### Which of the erbium-doped crystals has the wanted change in volume per atom?

This search looks among 8 erbium-doped crystals for a change in volume per atom of 3.387 % within 0.100 %. Candidates are taken one by one, and each is calculated with PBEsol in the unnamed code. The table below gives the distance to the site's neighbours for each candidate, taken from earlier calculations.

\begin{tabular}{lrrr}
\hline
candidate & crystal structure & defect & mean distance to neighbours (Å) \\
\hline
ZnSnP2 & I-42d & Er-doped, cell of 32 atoms & 2.666 \\
PbTe & rock salt & Er-doped, cell of 32 atoms & 3.156 \\
LiNbO3 & R3c & Er-doped, cell of 40 atoms & 2.120 \\
Al2O3 & Pbcn & Er-doped, cell of 40 atoms & 2.199 \\
La2O3 & P-3m1 & Er-doped, cell of 45 atoms & 2.416 \\
WSi2 & I4/mmm & Er-doped, cell of 27 atoms & 2.693 \\
SiO2 & P3\_221 & Er-doped, cell of 27 atoms & 2.043 \\
CdS & rock salt & Er-doped, cell of 32 atoms & 2.743 \\
\hline
\end{tabular}

Among erbium-doped crystals, a larger distance to the site's neighbours has mostly gone with a smaller change in volume per atom in earlier results. This guides which candidate to try next. We start with Er-doped CdS, which gives 1.039 %. The result lies below the target, so we pick Er-doped La2O3, whose distance to the site's neighbours of 2.416 Å is smaller. Its result is -1.007 %. With Er-doped La2O3, the result moved the wrong way. The rule of thumb is only a rough guide, and the distance to the site's neighbours is not all that matters. We carry on. Because the last result is too low, the next choice is Er-doped SiO2, a crystal with a smaller distance to the site's neighbours (2.043 Å). It gives 8.323 %. A linear estimate from the last two results places the target near a distance to the site's neighbours of 2.240 Å. The nearest remaining candidate is Er-doped Al2O3 (2.199 Å), which yields 3.383 %. This matches the target of 3.387 % within the tolerance, so this crystal is the one we were looking for, found after four runs.